# Target mean nearest-neighbour distance of GaInO2 (single layer): search over share of In replaced by Na

At which share of In replaced by Na does the mean nearest-neighbour distance of GaInO2 (single layer) reach 1.970 Å, within 0.004 Å? Calculations with PBE in VASP answer this. The settings open to calculation are 0, 33.3, 66.7 and 100 %, and no others.

The first run, at 0 %, gives 1.991 Å. Because the first run, at the end of the range, already came out too high, the search moves to the remaining side and continues with 66.7 %: 1.941 Å. The last two runs, joined by a straight line, put the target at about 28 %. The run at 33.3 %, nearest available, gives 1.969 Å. This is within the tolerance. The search is complete after three runs.